The question is this. Which of 10 crystals of space group I4/m has a maximum zone-centre phonon frequency without LO shift of 782.8 cm⁻¹, within 2.0 cm⁻¹? The maximum zone-centre phonon frequency without LO shift is calculated for one candidate at a time, with LDA in the unnamed code. The volume per atom of each candidate is known from earlier calculations. The values are listed below.

```
candidate  volume per atom (Å³)
Ba2TaBiO6                  15.1
TaPb2BiO6                  14.4
Ca2TaBiO6                  13.5
Sc2ZnSiO6                   9.3
Sr2ZrHfO6                  13.2
Sr2HfPbO6                  13.6
Sr2TaBiO6                  14.2
TaSn2BiO6                  14.1
Sr2HfSnO6                  13.0
Sr2HfTiO6                  12.3
```

Earlier results suggest a rule that holds for crystals of space group I4/m. Where the volume per atom is larger, the maximum zone-centre phonon frequency without LO shift is mostly lower. We follow this rule in choosing candidates.

First, Sr2TaBiO6 is calculated. Its maximum zone-centre phonon frequency without LO shift is 794.4 cm⁻¹.

Too high. We move to a larger volume per atom and select TaPb2BiO6, with 14.4 Å³. There the value is 782.6 cm⁻¹.

The result matches the target of 782.8 cm⁻¹. This crystal is the one sought.